Setting the volume per atom of Pt8Si7Ge (Cm) by means of biaxial strain in the (010) plane

The volume per atom of Pt8Si7Ge (Cm) depends on the biaxial strain in the (010) plane. The aim is a value of 15.13 Å³, within 0.01 Å³. The runs use PET-OMAD-S in UPET 0.3.1. Calculations are available only at -0.5, 0, +0.5 and +1 %.

The first run is at 0 %. It gives 15.03 Å³.

A result that is too low calls for a change of setting. The change is chosen because stretching a crystal usually gives it more volume. +1 % is taken next. It yields 15.13 Å³. The tolerance is met. The search took two runs in total.